At which pressure does the lattice parameter c of Mg7ZnO8 (P2/m) come to 9.9239 Å, within 0.0040 Å? This is answered with calculations using rigid-ion Morse in LAMMPS 22 Jul 2025. At settings other than 0, 1.5, 3 and 4.5 GPa, no runs could be done.

We start at 1.5 GPa, which gives 9.8946 Å. Up to this point the value was too low. It is known that pressure usually shortens the lattice parameters, so the search moved to 0 GPa and obtained 9.9230 Å. The result lies close enough to 9.9239 Å to count as a match, and the search stopped here.